At which pressure does the volume per atom of Al (fcc) reach 14.917 Å³, within 0.100 Å³? This is answered by calculations with MACE-MPA-0 in MACE 0.3.16. The admissible settings are 0, 5, 10, 15 and 20 GPa, and no values between them are computed.

Starting at 0 GPa, the calculation gives 16.469 Å³. Result so far: too high. Physical basis for the next step: pressure lowers the volume per atom. Next setting: 5 GPa, giving 15.592 Å³. A straight line through the last two points puts the target near 8.8 GPa. We run at 10 GPa, the nearest available setting, and obtain 14.958 Å³. Since this value is within the tolerance, no further run is needed. In total, the search took three runs.